The biaxial strain in the (0001) plane at which the density of NaHg2 (P6/mmm) reaches 9.50 g/cm³, within 0.03 g/cm³, was determined from PBE calculations performed with VASP. Only the settings -4.5, -3, -1.5 and 0 % could be sampled in the calculations.

A value of 9.00 g/cm³ resulted from the initial run at 0 %. The value obtained so far was too low. Since stretching a crystal usually lowers its density, the search moved to -1.5 %, which gave 9.16 g/cm³. A straight line through the last two runs reaches the target at about -4.7 %. The nearest available setting, -4.5 %, gave 9.51 g/cm³. This is within the tolerance, and the search was therefore ended.